Which of 11 films with (100) faces has a work function of 3.93 eV, within 0.03 eV? The work function is calculated one candidate at a time with PBE in GPAW 26.7.0. The mean nearest-neighbour distance of each candidate is known from earlier calculations:

```
candidate       crystal structure                     film  mean nearest-neighbour distance (Å)
YGe(100)                     Cmcm                    8.6 Å                                 2.80
Rh3SiGe2(100)                   –   9 Å, Si at the surface                                 2.42
CaGa3Si(100)                 I4mm                    6.8 Å                                 2.69
WMoSi2Ge2(100)               C2/m                   16.2 Å                                 2.63
Li2Mg(100)                   Cmcm                    4.9 Å                                 3.01
Li2Ag5(100)                  C2/m                   14.6 Å                                 2.81
Sn(100)                      Imma                    5.8 Å                                 3.03
AlSiSn2(100)                    –  11 Å, Al at the surface                                 2.85
YCoCuP2(100)                I-4m2                    3.9 Å                                 2.31
VReSi4(100)                  C2/m                   15.4 Å                                 2.54
ScNbSi2(100)               Pmn2_1                    5.5 Å                                 2.52
```

Earlier data on films with (100) faces show a trend. A larger mean nearest-neighbour distance mostly comes with a smaller work function. The first candidate is Rh3SiGe2(100). Its work function comes out at 4.86 eV. The value is above the target, so we pick a larger mean nearest-neighbour distance. Li2Ag5(100) has 2.81 Å and gives 3.91 eV. This crystal is the one that was looked for.